Sought is a crystal among 8 crystals that contain silver whose minimum direct gap lies within 0.070 eV of 2.586 eV. Calculations use PBE0@PBE in GPAW 26.7.0, one candidate after another. The crystal structures were relaxed beforehand with another method, r2SCAN.

Already available for every candidate is its mean atomic mass:

| candidate | structure | mean atomic mass (u) |
|---|---|---|
| AgAuF4 | I4/mcm | 63.5 |
| Ag2HgI4 | I-4 | 132.0 |
| AgGaS2 | I-42d | 60.4 |
| GaAgSeS | I2_12_12_1 | 72.2 |
| TlAgSe | Pnma | 130.4 |
| NaNb2AgO6 | R3 | 41.3 |
| AgPO3 | R3m | 37.4 |
| Cs2AgSbI6 | Fm-3m | 125.7 |

Since earlier results for crystals that contain silver mostly pair a higher mean atomic mass with a smaller minimum direct gap, this trend directs the search. First comes AgAuF4. Its minimum direct gap is 3.874 eV. Above the target: a higher mean atomic mass is needed, and Cs2AgSbI6, at 125.7 u, gives 2.631 eV. The search therefore ends here, after two runs, with the crystal that reaches 2.586 eV.